Question: which biaxial strain in the (0001) plane brings the strain normal to the plane of Sb (R-3m) to -1.926 %, within 0.200 %? We use PBE+D3 calculations in CP2K 2026.2 to find out. You can run the calculation at -2, -1, +1 and +2 %, but at no other setting.

We start at -2 %. The result is 2.152 %.

The value so far is too high. Since a crystal that is stretched in a plane usually gets thinner across it, we move to +1 %. It gives -0.959 %.

We draw a straight line through the last two results. It meets the target at about +1.9 %. We run at +2 %, the closest setting we have, and get -1.884 %.

This is within the tolerance, so the search ends.

All runs are collected in the following table, in the order in which they were made.

```
strain (%)  normal strain (%)
-2                      2.152
1                      -0.959
2                      -1.884
```